The task is to find the share of Zn replaced by Cd at which the volume per atom of ZnO (rock salt) reaches 12.178 Å³, within 0.100 Å³. Each run is an LDA calculation in Quantum ESPRESSO. Calculations can be performed at 0, 25, 50, 75 and 100 % only.

The first run, at 100 %, gives 12.558 Å³.

With the first run at an end of the range and its value too high, only one direction is left to explore. The workflow continues with 50 %: 11.165 Å³.

From the last two runs, a linear estimate places the target at about 86 %. At 75 %, the nearest setting available, the result is 11.900 Å³.

Between 75 % and 100 % the result passes the target of 12.178 Å³, but both values stay outside the tolerance and no further setting is available. The best result is 11.900 Å³, at 75 %. A straight line through the two results reaches the target at about 86 %.